At which share of Zn replaced by Mg does the shear modulus of Zn2SnO4 (spinel) reach 56 GPa, within 1 GPa? Runs with PBE in the unnamed code answer this. Runs are restricted to 0, 25, 50, 75 and 100 %, and the search is confined to these settings.

The first run, at 25 %, gives 51 GPa. That lies below the target. To find the direction, a second run is made at 50 %, and it gives 56 GPa. This is within the tolerance. The search is complete after two runs.